The aim of this search is to find the strain along [001] under uniaxial stress at which the volume per atom of Ga3AlAs4 (Amm2) reaches 22.79 Å³, within 0.02 Å³. The question is answered with PET-OMat-S+D3(BJ) calculations in UPET 0.3.1. For this question, the available settings are -4.5, -3, -1.5 and 0 %. Runs at any setting in between cannot be made.

As a starting point, a run at 0 % yields 22.91 Å³. Stretching a crystal usually gives it more volume, as is known from physics. With the current value too high, this fixes the side on which the next setting lies, and -3 % was therefore run. Its result was 22.68 Å³. By a linear estimate from the two most recent runs, the target lies at about -1.6 %. The calculation at the nearest available setting, -1.5 %, gives 22.79 Å³. This is close enough to the target to end the search, which took three runs in total.